### A crystal with the wanted ionisation energy among films with (001) faces that contain oxygen

Among 14 films with (001) faces that contain oxygen, I'm looking for one whose ionisation energy comes to 4.969 eV, within 0.060 eV. Method: r2SCAN in GPAW 26.7.0, one candidate per run. Earlier calculations give the band gap of every candidate, listed below.

```
candidate	crystal structure	film	band gap (eV)
ZrO2(001)	P2_1/c	5.2 Å	4.4
TaVO5(001)	P2_1/m	12.4 Å	0.8
TiGeO4(001)	P2_1/c	4.9 Å	2.8
CsReO4(001)	I4_1/amd	14.7 Å	4.5
SiGeO4(001)	P2_1/c	7.0 Å	3.7
GeSnO4(001)	I4_1/a	5.4 Å	2.0
MgTi2O5(001)	Cmcm	15.0 Å	2.7
SnO2(001)	Fd-3m	4.5 Å	1.8
BaWO4(001)	I4_1/a	9.4 Å	5.0
TiO2(001)	Pbcn	7.3 Å	2.5
Al4GeO8(001)	C2/m	22.8 Å	2.8
ZrTiO4(001)	C2/m	14.4 Å	3.1
BiPO4(001)	Cmcm	10.8 Å	4.4
CdO(001)	rock salt	14.1 Å	0.2
```

The choice leans on earlier results for films with (001) faces that contain oxygen, where a larger band gap has mostly meant a higher ionisation energy.

Al4GeO8(001) goes first and comes out at 6.870 eV.

That's too high, so next is a crystal with a smaller band gap: CdO(001), at 0.2 eV. It gives 4.998 eV.

That is the one. Finished after two runs.